We look for a crystal with a density of 12.094 g/cm³, allowing 0.300 g/cm³, among 11 crystals that contain silver. One candidate at a time is calculated with PBEsol in VASP 6.6.1.

The following table gives the known mean atomic mass of every candidate.

\begin{tabular}{lr}
\hline
candidate & mean atomic mass (u) \\
\hline
InAg3Au3Sn (P-6m2) & 143.51 \\
AgAu2PdSn16 (P2) & 125.38 \\
CsKTlAgCl6 (P4/nmm) & 69.70 \\
LaAg3Si2 (P6/mmm) & 86.45 \\
CdAg2Sn (Heusler) & 111.72 \\
Al3Ag (C2/m) & 47.20 \\
Zn3Ag5 (Amm2) & 91.94 \\
Cu2AgSb (P-6m2) & 89.18 \\
AgInTe2 (P-4m2) & 119.47 \\
AlGa7Ag4 (Amm2) & 78.88 \\
GaAgO2 (P3m1) & 52.40 \\
\hline
\end{tabular}

To choose among the candidates, we use what earlier results for crystals that contain silver show: a higher mean atomic mass mostly comes with a higher density.

The search starts with AlGa7Ag4, which gives 6.942 g/cm³. The value is too low. A higher mean atomic mass should help, so InAg3Au3Sn (143.51 u) is next. Its result is 13.178 g/cm³. A straight line through the last two results puts the target at a mean atomic mass of about 132.28 u. Of the candidates left, AgAu2PdSn16 comes nearest (125.38 u), and it gives 8.471 g/cm³. No crystal was found. Taken together, the computed values and the search rule indicate that the wanted mean atomic mass lies between 125.38 u and 143.51 u. None of the candidates not yet computed falls there. Of the crystals computed, InAg3Au3Sn came closest, with 13.178 g/cm³.